Biaxial strain in the (0001) plane as a means of setting the minimum direct gap of AlBAs2 (R3m)

This section determines the biaxial strain in the (0001) plane at which AlBAs2 (R3m) attains a minimum direct gap of 1.86 eV, within 0.02 eV, using PBEsol0 calculations carried out in PySCF. Relaxation of the crystal structures had been carried out with PBEsol before the present calculations. Calculations are available at -1, 0, +1 and +2 % and at no other settings.

Starting at 0 % gives a value of 1.92 eV. With only one value, and that one above the target, the direction of the next step is not yet known. A run at -1 % is therefore added, giving 2.01 eV.

According to a straight line through the two most recent results, the target lies at about +0.7 %. Since the nearest setting available is +1 %, the next run is made there and gives 1.83 eV. Although the results for the neighbouring settings 0 % and +1 % enclose the target of 1.86 eV, both remain outside the tolerance. The best of them is +1 %, which gives 1.83 eV. By linear interpolation the target would be reached at about +0.7 %.

Gathered here, in the order of their execution, are all the runs described in this section.

| strain (%) | minimum direct gap (eV) |
|---|---|
| 0 | 1.92 |
| -1 | 2.01 |
| 1 | 1.83 |